We seek the share of Cd replaced by Ga at which CdTe (wurtzite) has a lattice parameter c of 7.706 Å, to within 0.010 Å, and determine it with MACE-MPA-0 calculations in MACE. For this question the available settings are 0, 5.56, 12.5 and 25 %, and the answer must be drawn from among them.

At 25 %, the starting point, the result is 7.390 Å. The first run used a setting at one end of the available range, and its value came out too low. Only the settings on one side of it therefore remain, and the next is 5.56 %, which gives 7.678 Å. The direction was right but the distance too small. The next run, at 0 %, gives 7.704 Å. The target of 7.706 Å is thus met within the tolerance, and the search ends.

All runs discussed so far are collected in the following table, in the order in which they were carried out.

```
share replaced (%)	c (Å)
25	7.390
5.56	7.678
0	7.704
```